We search 11 crystals of space group P-3m1 that contain silicon for an elastic constant C13 of 25 GPa, allowing 5 GPa. The elastic constant C13 of each candidate is computed separately with PET-OMat-S in UPET.

Earlier calculations give the mean nearest-neighbour distance of each candidate:

| candidate | mean nearest-neighbour distance (Å) |
|---|---|
| Zr5TaSi2C4 | 2.38 |
| NiPt2Si6 | 2.42 |
| Hf5TaSi2C4 | 2.35 |
| Ni7RuSi4 | 2.34 |
| Ti2CdSiO6 | 1.97 |
| Ti5TaSi2C4 | 2.22 |
| Ta4V6GaSi | 2.59 |
| Ba2CaSi6 | 2.70 |
| SrZn2Si2 | 2.63 |
| Co2PdSi6 | 2.31 |
| Rb2PtSi2 | 2.72 |

Among crystals of space group P-3m1 that contain silicon, a larger mean nearest-neighbour distance has mostly gone with a lower elastic constant C13 in earlier results, and the search uses this as a guide.

The calculation for SrZn2Si2, the first candidate, yields an elastic constant C13 of 40 GPa. This is too high, so the next candidate has a larger mean nearest-neighbour distance: Ba2CaSi6, with 2.70 Å. It gives 32 GPa. A linear estimate from the last two results gives a mean nearest-neighbour distance of about 2.76 Å. The closest remaining candidate is Rb2PtSi2, at 2.72 Å, which yields 0 GPa. Status: no match found. The rule guiding the search, together with the results so far, puts the required mean nearest-neighbour distance between 2.70 Å and 2.72 Å. None of the candidates not yet computed lies there. Closest result: Ba2CaSi6, with 32 GPa.